Find the strain along [001] under uniaxial stress for which the mean nearest-neighbour distance of V4CN3 (Pm-3m) equals 2.04 Å, within 0.01 Å. The calculations use PET-OMat-S and run in UPET 0.3.1. The allowed settings are -3.6, -2.4, -1.2 and 0 %. We cannot run a calculation at any other setting.

At 0 %, the first calculation gives 2.07 Å. The value so far is too high. We know that stretching a crystal usually moves its atoms apart. So the next setting is -2.4 %, on the side this points to. It gives 2.02 Å.

By a linear estimate, the target is reached at about -1.4 %. We take -1.2 %, the nearest setting. The run gives 2.04 Å. The target of 2.04 Å is reached within the tolerance. The search ends after three runs.